# Matching a wanted density within crystals that contain titanium

Among 11 crystals that contain titanium, we look for one with a density of 7.96 g/cm³, within 0.10 g/cm³. Each candidate is calculated in turn with PBE+U in Quantum ESPRESSO. For every candidate, the mean atomic mass is known in advance:

| candidate | structure | mean atomic mass (u) |
|---|---|---|
| Li4Ti2SiGeO10 | P-4m2 | 21.3 |
| SrTiSnPbO6 | F-43m | 55.7 |
| Sr2ZrTiO6 | I4/m | 41.0 |
| KLaHfTiO6 | F-43m | 50.0 |
| HfTiO4 | Cmmm | 48.4 |
| HfTiGe2O8 | I-4m2 | 41.6 |
| ZrTiPb2O6 | I4/m | 64.9 |
| Ba2ZrTiO6 | P4mm | 51.0 |
| HfTiSi2O8 | I-4m2 | 34.2 |
| PbTiO3 | cubic perovskite | 60.6 |
| Ba2TiSnO6 | Amm2 | 53.7 |

For crystals that contain titanium, previous calculations show a trend: the mean atomic mass and the density mostly rise together. A higher mean atomic mass therefore suggests a higher density. For Sr2ZrTiO6, calculated first, the result is 5.16 g/cm³. The last value is too low. A higher mean atomic mass points to ZrTiPb2O6, at 64.9 u, which gives 8.01 g/cm³. This crystal is therefore the one sought, and the search ends after two runs.